TiAlNi2 (Heusler), mean nearest-neighbour distance. Want 2.5402 Å, within 0.0010 Å. Will scan biaxial strain in the (001) plane. r2SCAN calculations in VASP. We can compute at -1.6, -0.8, 0, +0.8 and +1.6 % and at no other settings.

Initial setting 0 %. Got 2.5318 Å. So far the value is too low. We know that stretching a crystal usually moves its atoms apart. That points to +0.8 %, which gives 2.5376 Å. Right direction, not far enough. Next: +1.6 %. It gives 2.5436 Å. There is no setting that works. +0.8 % gives a result on one side of 2.5402 Å, +1.6 % on the other. Both are outside the tolerance. We keep +0.8 %, with 2.5376 Å, as the closest. Between the two, a straight line reaches the target at about +1.15 %.